Which of 9 crystals that contain zirconium has an elastic constant C11 of 168.8 GPa, within 9.0 GPa? The elastic constant C11 is calculated for one candidate at a time. The calculations use PET-MAD-S 1.6 in UPET.

Earlier calculations give the formation energy of each candidate. The table lists them.

```
candidate          formation energy (eV/atom)
ZrHfTi2N4 (R-3m)                       -1.937
Zr3CN2 (I4/mmm)                        -1.718
Zr2HfN3 (I4/mmm)                       -1.962
ZrGe2N4 (R3m)                          -0.481
ZrHfAl4 (F-43m)                        -0.555
Zr2Hf2PC3 (R-3m)                       -1.190
Zr4AlSiN2 (P-6m2)                      -1.242
MgZrTlIr (F-43m)                       -0.231
ZrTa4C5 (R-3m)                         -0.808
```

For crystals that contain zirconium, earlier results link two properties. When the formation energy is higher, the elastic constant C11 is mostly lower. The search follows this trend.

First comes ZrHfTi2N4. Its result is 403.2 GPa. This lies above the target. A higher formation energy should help. MgZrTlIr is taken next, with a formation energy of -0.231 eV/atom. The result is 134.9 GPa. Use a straight line through the two latest results. It suggests a formation energy of about -0.447 eV/atom. The nearest candidate left is ZrGe2N4, at -0.481 eV/atom. It gives 335.4 GPa. In all, three runs were made. None of them gave the wanted crystal. By the rule that guided the search, its formation energy should be between -0.481 eV/atom and -0.231 eV/atom. No untried candidate has a formation energy in that range. The closest value, 134.9 GPa, was found for MgZrTlIr.